The aim is to find, among 16 films with (110) faces, one with an electron affinity of 3.414 eV, within 0.100 eV. Candidates are calculated one after another with PBE in Quantum ESPRESSO 7.5. The table below gives the band gap of every candidate, taken from earlier calculations.

| candidate | crystal structure | film | band gap (eV) |
|---|---|---|---|
| Cs2LiCl3(110) | Cmcm | 12.6 Å | 4.342 |
| KI(110) | CsCl type | 6.1 Å | 3.120 |
| Na2HgO2(110) | I4/mmm | 4.9 Å | 2.041 |
| BaCl2(110) | fluorite | 15.5 Å | 4.777 |
| Sc4AlN5(110) | I4/mmm | 4.5 Å | 0.817 |
| Mg7Zn2O9(110) | – | 14 Å, Zn at the surface | 1.252 |
| SnS(110) | Pnma | 5.7 Å | 0.973 |
| ScAuSn(110) | half-Heusler | 4.6 Å | 0.378 |
| Pb6SeS5(110) | P2/m | 11.1 Å | 0.869 |
| Ba2ZnMoO6(110) | Fm-3m | 11.6 Å | 1.959 |
| GaP(110) | zinc blende | 5.8 Å | 0.513 |
| BP(110) | zinc blende | 8.0 Å | 0.563 |
| LiZnN(110) | half-Heusler | 10.4 Å | 0.541 |
| SrCa2F6(110) | Immm | 6.5 Å | 6.366 |
| Mg3Zn2O5(110) | I4/mmm | 6.4 Å | 2.098 |
| In2SbP(110) | – | 9 Å, P at the surface | 0.453 |

Among films with (110) faces, a larger band gap mostly goes with a smaller electron affinity, according to earlier results. The search uses this as a guide.

1. First comes Pb6SeS5(110), with an electron affinity of 4.004 eV.
2. Since the value is too high, Ba2ZnMoO6(110) is chosen next for its larger band gap, 1.959 eV. It gives 3.483 eV.

This crystal is the one that was looked for, and the search ends after two runs.